For W (bcc), the aim is a product of resistivity and mean free path of 7.99 ×10⁻¹⁶ Ω m², within 0.05 ×10⁻¹⁶ Ω m², and the pressure needed for it is sought through calculations with PBE in FLEUR MaX-R8.1. Runs could be performed at 0, 5, 10 and 20 GPa and at no other settings.

The first run, at 0 GPa, gives 8.49 ×10⁻¹⁶ Ω m². With the first run placed at the extreme end of the range and its result too high, the search could only move in one direction. 5 GPa was therefore tried next, giving 8.22 ×10⁻¹⁶ Ω m². By a linear estimate from the last two runs, the target lies at about 9.3 GPa. At 10 GPa, the nearest setting available, the value is 7.97 ×10⁻¹⁶ Ω m². The result falls within the tolerance, which concluded the search.